The search concerns AlB2N3 (Cm): which pressure gives an effective electron mass of 0.82 mₑ, within 0.01 mₑ? It is carried out with r2SCAN+rVV10 in VASP. Calculations are possible at 0, 1.5, 3 and 4.5 GPa and at no other setting.

At 0 GPa, the first result is 0.96 mₑ.

An extreme setting was used first and produced a result above the target. Only one side of the range is left to search. 3 GPa gave 0.87 mₑ.

A straight line through the two latest results meets the target at about 4.7 GPa. The setting 4.5 GPa is taken as nearest and gives 0.82 mₑ.

This result lies within the tolerance, so no further runs are needed. Total: three runs.